Finding the biaxial strain in the (0001) plane that gives ZrHf3Nb2N6 (P3m1) a chosen mean nearest-neighbour distance

The aim is to find the biaxial strain in the (0001) plane at which ZrHf3Nb2N6 (P3m1) has a mean nearest-neighbour distance of 2.216 Å, to within 0.001 Å. Each trial setting is calculated with PET-MAD-S 1.6 using UPET. Runs are available at -3, -2, -1 and 0 % and at no other settings.

The first run, at 0 %, gives 2.228 Å. The value obtained so far is too high. Since stretching a crystal usually moves its atoms apart, the next run uses −1 %, which gives 2.223 Å. Drawing a straight line through the last two points puts the target near −2.4 %. We run the closest available setting, −2 %, and obtain 2.219 Å. Fitting a straight line through the last two runs, we expect the target near −2.7 %. The closest setting available is −3 %, and there the result is 2.216 Å. That is within the tolerance, and the search stops here, after four runs in total.